**Dependence of the volume per atom of Ni6Cu2PdSn3 (P-3m1) on pressure**

Target: a volume per atom of 12.855 Å³ ± 0.020 Å³ for Ni6Cu2PdSn3 (P-3m1). Setting varied: pressure. Method: PBEsol in the unnamed plane-wave code. Runs are available only at 0, 1.5, 3, 4.5 and 6 GPa.

A first calculation at 0 GPa yields 13.075 Å³. The current value is too high, and pressure lowers the volume per atom. This points to 1.5 GPa as the next setting. It gives 12.967 Å³.

A linear estimate from the last two runs puts the target near 3.1 GPa. The closest setting available is 3 GPa, and it yields 12.863 Å³. The result matches the target of 12.855 Å³ within the tolerance, so the search stops after three runs.